The objective was a static permittivity of 3.61 (tolerance 0.04) for NaCNO (R3m), adjusted through the pressure. Runs were done in VASP with PBEsol. Runs were possible only at 0, 4, 8 and 12 GPa.

The starting point was 0 GPa. The result was 4.37. Since the first run was already at the limit of the range and gave too high a value, the remaining settings all lay in one direction. 8 GPa was selected next. Result: 3.62. This satisfied the target value, 3.61, within the tolerance. The search was stopped after two runs.